Which of 9 crystals that contain tellurium has a volume per atom of 27.817 Å³, to within 0.400 Å³? We calculate the volume per atom for one candidate at a time, using r2SCAN in the unnamed plane-wave code. We can make use of the mean atomic mass, which is known for every candidate and given in this table.

```
candidate  structure  mean atomic mass (u)
Zn6TeSe5        P3m1                  76.2
Mg5CdTe6          Pm                  83.3
Hg3Te2Se        P3m1                 156.0
Cd2TeS         P-4m2                  96.1
In3Te2S       I4/mmm                 105.3
Mg6TeSe5        P3m1                  55.7
LiBiTeO6        Imma                  48.8
CdSn4Te5          I4                 122.5
SnPb3Te4        C2/m                 156.3
```

A helpful pattern from earlier results on crystals that contain tellurium is that a higher mean atomic mass usually comes with a larger volume per atom. We follow it when choosing.

1. The search starts with SnPb3Te4, for which we obtain 34.243 Å³.
2. Too high. Following the rule of thumb, we move to a lower mean atomic mass and try CdSn4Te5 (122.5 u), which gives 31.406 Å³.
3. Using a linear estimate from the last two results, the target should lie at a mean atomic mass of about 79.7 u. The nearest candidate left is Zn6TeSe5, at 76.2 u, which gives 23.702 Å³.
4. If we draw a straight line through the last two results, the target falls at a mean atomic mass of roughly 100.9 u. The closest remaining candidate is In3Te2S (105.3 u), which gives 27.885 Å³.

That is close enough to the target of 27.817 Å³, so the search ends with this crystal.